# Finding the pressure at which Si5C7 (Amm2) reaches a given lattice parameter a

The target is a lattice parameter a of 6.447 Å for Si5C7 (Amm2), with a tolerance of 0.020 Å. The setting to be varied is the pressure. All runs use rev-vdW-DF2 in VASP. Calculations are available only at the following settings: 0, 0.5, 1, 1.5 and 2 GPa.

A first calculation at 0 GPa yields 6.840 Å.

The current value is too high. We recall that pressure usually shortens the lattice parameters. This points to 0.5 GPa as the next setting, and the calculation gives 6.721 Å.

A linear estimate from the last two results points to about 1.65 GPa. We take the closest setting, 1.5 GPa, and obtain 6.528 Å.

A straight line through the last two runs reaches the target at about 1.92 GPa. The nearest available setting is 2 GPa. It gives 6.441 Å.

The result is close enough to 6.447 Å. The search is complete after four runs.